I ask which of 11 crystals of space group R3m that contain phosphorus has a minimum direct gap of 2.17 eV, within 0.06 eV, and calculate the minimum direct gap for one candidate at a time with PBE+D3(BJ) in Quantum ESPRESSO 7.5. Before these calculations I relaxed the crystal structures with a different method, PBEsol.

The table below gives the known mean atomic mass of all candidates.

```
candidate	mean atomic mass (u)
Al2AsP	39.96
Ga4As3P	66.83
Ga2In2AsP3	67.12
Al2In3P5	55.33
GaAlP2	39.66
GaInP2	61.62
Ga3In2P5	59.37
Al6GaP7	32.03
LiInPI	69.91
Al4As3P	45.46
AlInP2	50.94
```

In earlier results for crystals of space group R3m that contain phosphorus, crystals with a higher mean atomic mass mostly had a smaller minimum direct gap. I rely on this when picking the next candidate.

I start with Ga2In2AsP3 and obtain 0.15 eV. The result stays under the target, so the next candidate should have a lower mean atomic mass. For Al6GaP7, with 32.03 u, I get 2.20 eV. So this is the crystal the search was meant to find.